### A hunt through crystals that contain zirconium for a target elastic constant C44

We are looking for a crystal with an elastic constant C44 of 86 GPa, within 4 GPa, among 11 crystals that contain zirconium. The elastic constant C44 of each candidate is calculated with PBEsol in the unnamed code, one by one. Previous calculations provide a starting point: the formation energy of each candidate, shown here.

| candidate | structure | formation energy (eV/atom) |
|---|---|---|
| ZrTiGe | P-62m | −0.826 |
| ZrTi5O6 | P-62m | −2.703 |
| Zr2RuB | P6_3/mmc | −0.232 |
| Ba3ZrTi2O9 | P-3m1 | −3.275 |
| Zr2WSi2 | P4/mbm | −0.808 |
| ZrNiGe | half-Heusler | −0.847 |
| ZrTiCo2Bi2 | P-4m2 | −0.411 |
| ZrPtGe2 | P4/nmm | −0.714 |
| ZrPd7As2 | I4/mmm | −0.562 |
| ZrTaNb2N4 | P3m1 | −1.439 |
| Zr2AuRhSn2 | R3m | −0.779 |

Previous results give us a rule of thumb for crystals that contain zirconium. When their formation energy is higher, their elastic constant C44 is mostly lower, and this guides the choice. Our first calculation, for Zr2AuRhSn2, gives 58 GPa. That falls short of the target, which points to a lower formation energy. The choice is ZrTaNb2N4, with a formation energy of −1.439 eV/atom, and it comes out at 182 GPa. A straight line through the last two results puts the target at a formation energy of about −0.928 eV/atom. Of the crystals left, ZrNiGe comes closest, at −0.847 eV/atom, and it gives 86 GPa. That settles it: this crystal is the one we were after.